Goal: a density of states near the Fermi level of 0.5 states/eV per atom, within 0.1 states/eV per atom, among 10 films that contain cobalt. One candidate per run, calculated with PBEsol in GPAW 26.7.0. Earlier calculations give the mean nearest-neighbour distance of each candidate:

| candidate | crystal structure | film | mean nearest-neighbour distance (Å) |
|---|---|---|---|
| CoCu2(001) | I4/mmm | 5.5 Å | 2.4591 |
| CoPtSi4(101) | P4/mmm | 9.6 Å | 2.3255 |
| CoWSi(100) | Pnma | 6.0 Å | 2.3276 |
| TiAlCoCu(110) | Pmm2 | 4.4 Å | 2.3887 |
| CoCuSi2(010) | Pmc2_1 | 11.3 Å | 2.2926 |
| CoPdGe(100) | P4/nmm | 5.4 Å | 2.3920 |
| TiCo2Sn(110) | Heusler | 8.5 Å | 2.4533 |
| ZrCo2Si2(100) | I4/mmm | 3.7 Å | 2.3094 |
| CoPdSiGe(100) | P2_1 | 9.4 Å | 2.3780 |
| Co2Cu(10-10) | P-3m1 | 8.5 Å | 2.3862 |

The choice is guided by earlier results for films that contain cobalt: a larger mean nearest-neighbour distance there mostly comes with a higher density of states near the Fermi level.

The first candidate is ZrCo2Si2(100), with a density of states near the Fermi level of 0.9 states/eV per atom.

Since the value is too high, the next candidate is CoCuSi2(010), whose mean nearest-neighbour distance is smaller (2.2926 Å). Result: 0.5 states/eV per atom.

The search stops here, since this crystal matches 0.5 states/eV per atom.